Screening crystals of four elements for a target effective electron mass

Here the question is which of 8 crystals of four elements reaches an effective electron mass of 0.08 mₑ, give or take 0.01 mₑ. The effective electron mass is computed for one candidate at a time, with PBE+D3 in Quantum ESPRESSO 7.5. Before these calculations, all structures were relaxed with a different method, PBEsol.

The minimum direct gap of each candidate is known from earlier calculations and is listed in the table below.

| candidate | structure | minimum direct gap (eV) |
|---|---|---|
| KLaSn2O6 | I-42m | 1.75 |
| Zn2SiGeN4 | Pc | 2.80 |
| Al3In4As4P3 | R3m | 0.50 |
| Cd6TeSe3S2 | P31m | 0.82 |
| Zn3Be2Se2S3 | R3m | 2.11 |
| NaAgBrCl | R3m | 2.36 |
| Zn3Cd2Se2S3 | R3m | 0.85 |
| Al2GaIn2N5 | R3m | 0.76 |

For crystals of four elements, earlier results suggest that the effective electron mass is mostly larger where the minimum direct gap is larger. We use this as a guide.

Starting with Al3In4As4P3, we obtain 0.06 mₑ. The result is too low. Going to a larger minimum direct gap leads us to Cd6TeSe3S2 (minimum direct gap 0.82 eV), with a result of 0.08 mₑ. This matches the target of 0.08 mₑ within the tolerance, so this crystal is the one we were looking for, found after two runs.